# Matching a required electron affinity within a set of films with (11-20) faces

Out of 9 films with (11-20) faces, the search looks for one with an electron affinity of 3.490 eV ± 0.090 eV. Each candidate is calculated in turn with PBE in Quantum ESPRESSO.

Values of band gap from earlier calculations are available for all candidates and are shown here.

```
candidate,crystal structure,film,band gap (eV)
SiGeSn2(11-20),P3m1,"6.4 Å, H-capped",1.524
Na3BrCl2(11-20),P-6m2,4.0 Å,4.788
CdPbSeS(11-20),P3m1,6.1 Å,1.179
HgCdTe2(11-20),P3m1,11.7 Å,0.862
Si2GeC(11-20),P3m1,8.7 Å,0.000
LuYO3(11-20),P3m1,3.6 Å,2.773
MgCdSeS(11-20),R3m,4.2 Å,2.590
LiYNCl(11-20),R3m,7.0 Å,1.893
Al2AsP(11-20),P3m1,11.9 Å,1.601
```

Among films with (11-20) faces, a larger band gap has mostly gone with a smaller electron affinity in earlier results, and the search uses this as a guide.

1. HgCdTe2(11-20) is taken first. Its electron affinity comes out as 4.299 eV.
2. To bring the result down, a crystal with a larger band gap is chosen, namely LiYNCl(11-20) at 1.893 eV, and it yields 1.758 eV.
3. A linear estimate from the last two results places the target near a band gap of 1.190 eV. The closest remaining candidate is CdPbSeS(11-20), at 1.179 eV, which yields 3.724 eV.
4. On a straight line through the last two points, the target corresponds to a band gap of approximately 1.264 eV. The nearest remaining crystal, SiGeSn2(11-20) (1.524 eV), gives 3.466 eV.

With this result the target of 3.490 eV is met within the tolerance, and this crystal is therefore the answer.